The exercise asked at which strain along [001] under uniaxial stress the transverse strain of TaNbC2 (C2/m) reached -0.42 %, within 0.04 %. Calculations with PBEsol in GPAW were used to answer it. Only -1.6, -0.8, +0.8 and +1.6 % were open to calculation, so the answer had to be chosen from among these values.

Starting at +0.8 %, we found -0.20 %.

At this stage the value was too high. It is known that a crystal that is stretched in one direction usually shrinks across it. The search therefore continued with +1.6 %, and the result was -0.39 %.

The result was close enough to -0.42 %, within the tolerance, and the search stopped here.